The target is a density of 3.247 g/cm³ for HSeC2 (C2/c), with a tolerance of 0.050 g/cm³. The pressure is varied, and each setting is calculated with r2SCAN+D4 in the unnamed code. Only the values 0, 2, 4, 6 and 8 GPa can be sampled in the calculations.

We start at 0 GPa. The result is 2.827 g/cm³. The value is too low at this point. We moved to 4 GPa, since pressure raises the density. The new value is 3.465 g/cm³. A linear estimate from the last two runs puts the target near 2.6 GPa. The closest setting is 2 GPa. It gives 3.243 g/cm³. This meets the target of 3.247 g/cm³ within the tolerance. The search ends.

The runs are collected in the table that follows, in the order they were carried out.

```
pressure (GPa),density (g/cm³)
0,2.827
4,3.465
2,3.243
```